The search described below seeks the biaxial strain in the (001) plane at which Si7Ge (P-43m) has a volume per atom of 19.88 Å³, within 0.02 Å³, with every run done with Tersoff in LAMMPS 22 Jul 2025. Runs are available at -2.25, -1.5, -0.75 and 0 % and at no other settings, which means the setting in question can only be one of these.

The initial run is made at 0 % and gives 20.33 Å³. It is known that stretching a crystal usually gives it more volume. With the current value too high, this pointed the search toward -0.75 %, and the run there gave 20.17 Å³. A linear estimate from the last two results places the target near -2.11 %. The closest setting available is -2.25 %, where the value is 19.87 Å³. The result is within the tolerance of the target, which concludes the search.